**Target band gap among crystals of space group I-4m2 that contain arsenic**

The aim is to find a crystal among 8 crystals of space group I-4m2 that contain arsenic whose band gap is 1.4 eV, accurate to 0.1 eV. Candidates are run one at a time with LAK in VASP. The table below lists the mean nearest-neighbour distance for each candidate, taken from earlier calculations.

```
candidate  mean nearest-neighbour distance (Å)
Ga2In3As5                                 2.60
In5As2P3                                  2.62
Al5Sb3As2                                 2.60
In3As2P                                   2.65
Ga5As2P3                                  2.42
AlSb2As3                                  2.66
Al5As2P3                                  2.41
Ga3As2P                                   2.45
```

Previous results for crystals of space group I-4m2 that contain arsenic point to a trend: a larger mean nearest-neighbour distance mostly comes with a smaller band gap. The search follows this trend.

Starting with Ga5As2P3, the result is 1.9 eV. This is above the target, so we move to a crystal with a larger mean nearest-neighbour distance, namely Ga3As2P (2.45 Å), which gives 1.5 eV. This is the crystal in question, found after two runs.